### Setting the minimum direct gap of GaAlN2 (Cm) by adjustment of the biaxial strain in the (100) plane

At what biaxial strain in the (100) plane does the minimum direct gap of GaAlN2 (Cm) come to 4.456 eV, within a tolerance of 0.040 eV? This is settled by calculations at the GLLB-SC level in GPAW. Structural relaxation had been carried out in advance with PBE. Calculations are, however, available only at -3.6, -2.4, -1.2 and 0 %, so the answer must be drawn from these settings alone.

We begin at -2.4 %, which gives 4.629 eV. The value exceeds the target. Since one run alone does not reveal the direction of change, a further calculation is performed at -3.6 %, yielding 4.632 eV. Since the previous step led away from the target, the setting is taken to 0 % on the other side, where the result is 4.381 eV. A straight line through the last two runs reaches the target at about -1.1 %. The nearest available setting is -1.2 %, which gives 4.574 eV. No setting meets the requirement. The target of 4.456 eV lies between the results for -1.2 % and 0 %, which are neighbouring settings, but neither result is within the tolerance. The closer of the two is 0 %, with 4.381 eV. Linear interpolation between them reaches the target at about -0.5 %.